The aim is to identify which of 11 crystals of space group R3m that contain carbon has a Fermi velocity of 3.49 ×10⁵ m/s, to within 0.05 ×10⁵ m/s. The Fermi velocity is calculated with LDA in VASP 6.6.1, one candidate at a time. The calculations were performed on crystal structures that had first been relaxed with r2SCAN. Values of the mean atomic mass, available beforehand for every candidate, are collected in the table below.

```
candidate  mean atomic mass (u)
NbSiC2                       36
VSiC2                        26
HfMoSiC                      79
WSiC2                        59
ZrMoSiC                      57
MoSiC2                       37
TaNbSiC                      78
TiMoSiC                      46
NbMoSiC                      57
TaMoSiC                      79
ZrVC2                        42
```

The choice of candidates draws on earlier results for crystals of space group R3m that contain carbon, which indicate that a higher mean atomic mass mostly goes together with a higher Fermi velocity. For VSiC2, the first crystal considered, the Fermi velocity comes out as 2.43 ×10⁵ m/s. To raise the result, a candidate with a higher mean atomic mass is selected, namely ZrMoSiC (57 u). It yields 2.90 ×10⁵ m/s. Since the result falls short of the target, the next candidate is chosen with a higher mean atomic mass. This is TaNbSiC, with a mean atomic mass of 78 u, and its calculation yields 4.91 ×10⁵ m/s. A linear estimate from the last two results puts the target near a mean atomic mass of 63 u. The closest remaining candidate is WSiC2 (59 u), which yields 3.46 ×10⁵ m/s. The result matches the target of 3.49 ×10⁵ m/s within the tolerance, so this crystal is identified as the one sought.